To find a crystal among 8 bismuth-doped crystals that contain tin with a change in volume per atom of 2.329 % (within 0.100 %), I calculated candidates one at a time using LDA in CP2K.

Earlier calculations give the distance to the site's neighbours of every candidate, listed below.

| candidate | crystal structure | defect | mean distance to neighbours (Å) |
|---|---|---|---|
| SnSeS | P3m1 | Bi-doped, −1.2% biaxial strain in the (0001) plane, cell of 27 atoms | 2.969 |
| SnS2 | CdI2 type | Bi-doped, cell of 27 atoms | 2.922 |
| SnTe | rock salt | Bi-doped, cell of 32 atoms | 3.081 |
| Sn2TeSeS2 | P3m1 | Bi-doped, −2% biaxial strain in the (0001) plane, cell of 24 atoms | 2.930 |
| Sn3TeSe2 | P-3m1 | Bi-doped, cell of 24 atoms | 3.057 |
| GeSnSe2S2 | Pm | Bi-doped, cell of 24 atoms | 2.774 |
| Ge2Sn3 | R-3m | Bi-doped, cell of 30 atoms | 2.854 |
| TiSnSe4 | P2/m | Bi-doped, cell of 24 atoms | 2.837 |

For bismuth-doped crystals that contain tin, earlier results suggest that a larger distance to the site's neighbours usually comes with a smaller change in volume per atom, so the choice follows that trend. For Bi-doped Sn3TeSe2, the first candidate, the calculation gives -0.257 %. Since the result is below the target, I picked Bi-doped Ge2Sn3, with a smaller distance to the site's neighbours of 2.854 Å, and got 2.312 %. With that, the search is over, since this crystal meets the target within tolerance.